Here the question is which of 14 crystals of space group Cm reaches a band gap of 0.47 eV within 0.06 eV, answered by calculating one candidate at a time with vdW-DF in SIESTA. Prior to computing the properties, each structure was relaxed with PBEsol. Below, the candidates are listed together with their mean atomic mass, which is known beforehand.

| candidate | mean atomic mass (u) |
|---|---|
| Ga4Te2SeS | 80.6 |
| AlGa3SbAs3 | 72.8 |
| Ta4Co6CuRh | 103.7 |
| Hg4Te2SeS | 146.1 |
| AlGa3In2As6 | 76.3 |
| Ta4Co6CuRu | 103.5 |
| TaNb3AsP3 | 78.4 |
| Ga3AlN4 | 36.5 |
| Zn4CdO5 | 45.4 |
| Ge2Sb2Te3Se2 | 103.3 |
| AlGaIn2P4 | 56.3 |
| Si3Ge3SnC | 54.1 |
| GaInSbP | 84.3 |
| AlGa3In2Sb4As2 | 91.9 |

The choice of candidates was guided by earlier results for crystals of space group Cm, in which those with a higher mean atomic mass mostly show a smaller band gap.

1. For AlGa3In2Sb4As2, the first candidate, the result is 0.00 eV.
2. Below target. Next is AlGa3In2As6, chosen for its lower mean atomic mass (76.3 u), with the result 0.33 eV.
3. The linear estimate based on the last two results is a mean atomic mass of about 69.7 u. Of the candidates not yet calculated, AlGa3SbAs3 (72.8 u) lies nearest and yields 0.50 eV.

Because this result lies within the tolerance, this crystal is the one sought, identified after three runs.